**Finding a crystal with a target density of states near the Fermi level among films that contain silicon**

The aim was to find, among 16 films that contain silicon, a crystal whose density of states near the Fermi level is 0.60 states/eV per atom to within 0.02 states/eV per atom. Each candidate was calculated separately using r2SCAN in VASP 6.6.1.

Listed here is the mean nearest-neighbour distance of each candidate, as obtained in earlier calculations.

```
candidate         crystal structure    film  mean nearest-neighbour distance (Å)
NbSi2(0001)                  P6_222   4.4 Å                                 2.57
NiRuSiGe(100)                  P2_1   4.6 Å                                 2.33
NiSi(001)                     P2_13  11.2 Å                                 2.31
Ni2Si(111)             antifluorite  15.2 Å                                 2.26
HfNi2Si2(100)                I4/mmm   7.4 Å                                 2.34
TaSiC2(11-20)                   R3m   4.8 Å                                 1.89
Ta2NbSi6(001)                  C222  13.1 Å                                 2.58
Ti2Ag2SiGe(100)              Pmn2_1   3.8 Å                                 2.59
NiPdSiGe(100)                Pmn2_1   8.3 Å                                 2.33
Si3GeC2(100)                  I-4m2   8.1 Å                                 1.95
Mg2Cu3Si(10-10)            P6_3/mmc   8.6 Å                                 2.52
Hf3Si2(100)                  P4/mbm  10.5 Å                                 2.60
HfTiSi3Ge(100)                   C2   6.5 Å                                 2.54
CoNiSi3Ge(11-20)                R3m   5.7 Å                                 2.32
LaNiSi2(001)                   Cmcm   6.1 Å                                 2.52
HfSi(100)                      Pnma  10.2 Å                                 2.55
```

Earlier results for films that contain silicon show that those with a larger mean nearest-neighbour distance mostly also have a higher density of states near the Fermi level, and this is used to guide the choice of candidates.

Starting with Ti2Ag2SiGe(100), the result is 0.75 states/eV per atom.

Since the result is above the target, I chose a crystal with a smaller mean nearest-neighbour distance, namely HfNi2Si2(100) (2.34 Å), which gave 0.77 states/eV per atom.

Contrary to the expected trend, HfNi2Si2(100) took the result further from the target. The mean nearest-neighbour distance alone does not decide the outcome. Since the result is above the target, I chose a crystal with a smaller mean nearest-neighbour distance, namely Ni2Si(111) (2.26 Å), which gave 0.59 states/eV per atom.

Ni2Si(111) meets the target with 0.59 states/eV per atom, after three runs.